Here the question is at what strain along [010] under uniaxial stress the band gap of InCl (Cmcm) comes to 1.278 eV within 0.006 eV, and it is answered by HSE06@PBE calculations run in GPAW 26.7.0. Structural relaxation had been carried out separately with PBEsol, prior to the calculations reported here. Only the settings -2.4, -1.2, 0, +1.2 and +2.4 % were accessible in the calculations.

Starting at -1.2 %, the calculation yields 1.177 eV. One value that is too low does not indicate how the setting should change, so +1.2 % is tried next and gives 1.236 eV. A straight line through the last two runs reaches the target at about +2.9 %. The nearest available setting is +2.4 %, which gives 1.274 eV. The result meets the target of 1.278 eV within the tolerance, which ends the search.